At which pressure does the change in volume per atom of HfWO5 (I4mm) reach −2.882 %? A deviation of 0.200 % is allowed. The runs use MACE-MPA-0 in MACE. The settings at which a calculation may be performed are restricted to 1.5, 3, 4.5 and 6 GPa.

The search begins at 6 GPa. There the value is −5.481 %. The first value was too low. It came from a setting at the end of the range. Every other setting lies on the same side. We try 4.5 GPa and get −4.064 %. A linear estimate puts the target near 3.2 GPa. The nearest setting available is 3 GPa. There the result is −2.784 %. The target is −2.882 %, and this is within the tolerance. We stop here.